# Finding the biaxial strain in the (0001) plane that gives Al2PN (R3m) the wanted density

Task: find the biaxial strain in the (0001) plane at which the density of Al2PN (R3m) reaches 2.82 g/cm³, within 0.01 g/cm³. We answer this with PET-OMat-S+D3(BJ) calculations in UPET 0.3.1. The available settings are -2, -1, 0, +1 and +2 %. No other values can be used.

We start at -2 %. The result is 2.86 g/cm³.

So far the result is too high. We use a known fact here: stretching a crystal usually lowers its density. This points to -1 %, which gives 2.82 g/cm³. This is within the tolerance, so the search ends.